Search over pressure for a chosen lattice parameter a of Y2MnFeO6 (P-6m2)

For Y2MnFeO6 (P-6m2), the pressure is sought at which the lattice parameter a comes to 3.546 Å (within 0.004 Å). Calculations with PBEsol in the unnamed code were used for this. The available settings are limited to 0, 4, 8 and 16 GPa.

Starting at 0 GPa, the result is 3.560 Å. The value so far is too high. Since pressure usually shortens the lattice parameters, the next run uses 4 GPa, which gives 3.538 Å. The search ends without a match. The settings 0 GPa and 4 GPa are neighbours and bracket the target of 3.546 Å, yet both results lie outside the tolerance. 4 GPa comes closest, giving 3.538 Å, and linear interpolation places the target at about 2.5 GPa.